This section follows a search for the biaxial strain in the (001) plane that brings the density of LuCo2 (cubic Laves) to 10.989 g/cm³, with a tolerance of 0.010 g/cm³, based on MACE-MPA-0 runs in MACE 0.3.16. Runs are available at -1.6, -0.8, 0, +0.8 and +1.6 % and at no other settings, which means the setting in question can only be one of these.

A first calculation at 0 % yields 10.906 g/cm³.

It is known that stretching a crystal usually lowers its density. With the current value too low, this pointed the search toward -0.8 %, and the run there gave 10.960 g/cm³.

Drawing a straight line through the two most recent points puts the target at roughly -1.23 %, and the run at -1.6 %, the nearest available setting, yields 11.015 g/cm³.

The settings -1.6 % and -0.8 % sit next to each other and their results enclose 10.989 g/cm³, but both fall outside the tolerance. Of the two, -1.6 % comes closest, at 11.015 g/cm³. A straight line drawn between the results meets the target at roughly -1.22 %.